## How the pressure can bring ZnSe (zinc blende) to a wanted mean nearest-neighbour distance

The aim of this part is to find the pressure at which the mean nearest-neighbour distance of ZnSe (zinc blende) reaches 2.4312 Å, to within 0.0020 Å, using Stillinger-Weber calculations in LAMMPS. Only the settings 0, 1, 2 and 4 GPa were available for the runs.

Starting at 0 GPa, the calculation returns 2.4548 Å.

Physics gives a clear hint here: pressure usually brings the atoms closer together. With the value too high, the next setting to try was 2 GPa, and it produced 2.4299 Å. That is within the tolerance, so this run concluded the search.